The aim was to find the biaxial strain in its plane that brings the film height of ZrHf2TiBr4N4 (single layer) to 5.713 Å, within a tolerance of 0.005 Å, on the basis of PET-OMat-S+D3(BJ) calculations carried out in UPET. Runs can be carried out only at 0, +0.75, +1.5 and +2.25 %, with no intermediate settings.

A first calculation at 0 % gives a value of 5.815 Å. With the first run placed at one end of the range of settings and its result too high, all remaining candidates lie on a single side. Among them, +1.5 % comes next, and it gives 5.746 Å. The linear estimate based on the last two runs is about +2.22 %, and the closest setting that can be used, +2.25 %, gives 5.713 Å. With this result inside the tolerance, the search stops, having taken three runs in total.